The task was to identify, among 9 sheets that contain bismuth, a crystal with an ionisation energy of 5.5 eV ± 0.1 eV. I calculated candidates one by one using HSE06 in VASP. I took the structures from an earlier relaxation at the PBE+D3(BJ) level. The table below gives the band gap of each candidate, taken from earlier calculations.

<table>
<tr><th>candidate</th><th>form</th><th>band gap (eV)</th></tr>
<tr><td>Bi2Sb2Te3Se3</td><td>2 layers</td><td>0.630</td></tr>
<tr><td>BiI3</td><td>single layer</td><td>3.307</td></tr>
<tr><td>Bi2PICl2</td><td>2 layers</td><td>1.608</td></tr>
<tr><td>Bi2Te3</td><td>turned 180°, Te over Te</td><td>1.221</td></tr>
<tr><td>MnBi2Te4</td><td>2 layers</td><td>0.979</td></tr>
<tr><td>Bi2Se2S</td><td>2 layers</td><td>0.953</td></tr>
<tr><td>Bi3SbTe6</td><td>2 layers</td><td>0.795</td></tr>
<tr><td>Bi2Se3</td><td>parallel, Se over a deeper Se</td><td>0.920</td></tr>
<tr><td>Bi4Te3Se3</td><td>single layer</td><td>1.441</td></tr>
</table>

Earlier results for sheets that contain bismuth show that those with a larger band gap mostly have a higher ionisation energy. I use this to guide the choice.

1. I started with Bi4Te3Se3 and obtained 6.0 eV.
2. The result is above the target. Next came Bi3SbTe6, with a smaller band gap of 0.795 eV, which gave 5.1 eV.
3. From a straight line through the last two results, the target lies at a band gap of about 1.082 eV. The run for MnBi2Te4, the nearest remaining candidate at 0.979 eV, gave 4.8 eV.
4. For MnBi2Te4 the value moved the wrong way, so the band gap is only a rough guide. The search continued. Since the value falls short of the target, I took Bi2Te3, whose band gap is larger at 1.221 eV. The result was 5.4 eV.

With this result inside the tolerance, I have found the crystal, after four runs.